This part of the data set looks for a crystal among 11 crystals of space group P1 whose Young's modulus is 273.2 GPa, to within 9.0 GPa. Candidates are calculated one after the other with PET-MAD-S 1.6+D3(BJ) in UPET.

The following table lists the candidates together with their mean nearest-neighbour distance, which earlier calculations had already provided.

```
candidate,mean nearest-neighbour distance (Å)
TaNbP2,2.5173
V4AlGaBi2O16,1.7996
AlGa3In2AsP5,2.3935
MgZnSiGeN4,1.8424
Sc5Ga2InN8,2.0330
Zr2Br5Cl3,2.4884
Mg2Ag4Ge2Te5S3,2.4622
Zn2Cd4Te5S,2.6016
AlGa3In2As5P,2.4465
Al2Ga3InN6,1.9173
Al4Cu4TeSe3S4,2.3273
```

Since earlier results for crystals of space group P1 show that those with a larger mean nearest-neighbour distance mostly have a lower Young's modulus, the mean nearest-neighbour distance served as a guide in choosing the next candidate.

1. For Zr2Br5Cl3, the first crystal tried, the result is 18.6 GPa.
2. Being below the target, this calls for a smaller mean nearest-neighbour distance. The next candidate is therefore MgZnSiGeN4, whose mean nearest-neighbour distance of 1.8424 Å leads to 269.2 GPa.

This crystal is therefore the one the search was looking for, found after two runs.